At what biaxial strain in the (0001) plane does In2SeS (P-6m2) have a maximum zone-centre phonon frequency without LO shift of 263 cm⁻¹, within 1 cm⁻¹? PET-MAD-S 1.6+D3(BJ) runs in UPET 0.3.1 are used to find out. Runs are possible only at 0, +1, +2 and +3 %.

Run one: +1 %, giving 276 cm⁻¹.

That is too high. One run cannot show which way to go, so a second one follows at +3 %. It gives 262 cm⁻¹.

Here the search ends, since the result is within the tolerance.